# Picking out one of the crystals of space group Cm by its longitudinal speed of sound

Which of these 12 crystals of space group Cm has a longitudinal speed of sound of 6.501 km/s, within 0.100 km/s? I calculated the longitudinal speed of sound one candidate at a time with PET-OMAD-S in UPET.

The mean atomic mass is already known for each candidate:

| candidate | mean atomic mass (u) |
|---|---|
| LuScIn2N4 | 63.20 |
| Ti5Se3S | 56.48 |
| InB2Bi2As | 104.89 |
| ScAl2In3N6 | 43.95 |
| TiWN | 81.90 |
| Si4GePb2C5 | 54.95 |
| MgAl4SnN6 | 27.92 |
| Li2Ga2Se3S | 52.79 |
| Si3Ge3Pb2 | 89.57 |
| TiTa4NbC6 | 78.05 |
| Si11Sn | 35.64 |
| ZrHfV4 | 78.91 |

Earlier results for crystals of space group Cm show that those with a higher mean atomic mass mostly have a lower longitudinal speed of sound. That guides which candidate to try.

1. Starting with InB2Bi2As, the calculated longitudinal speed of sound is 3.749 km/s.
2. Too low. Going to a lower mean atomic mass, I picked LuScIn2N4 (63.20 u), which gives 6.293 km/s.
3. The last two results, joined by a straight line, point to a mean atomic mass of about 59.79 u. Among the candidates left, Ti5Se3S is nearest, with 56.48 u, and gives 5.364 km/s.
4. With Ti5Se3S, the result moved off target despite its mean atomic mass. The search goes on. Being below the target, this result points to a crystal with a lower mean atomic mass. Si11Sn, whose mean atomic mass is 35.64 u, gives 7.063 km/s.
5. A straight line through the last two results puts the target at a mean atomic mass of about 42.53 u. Among the remaining candidates, ScAl2In3N6 comes nearest, at 43.95 u. It gives 6.544 km/s.

So ScAl2In3N6 it is, with 6.544 km/s, close enough to 6.501 km/s. That took five runs.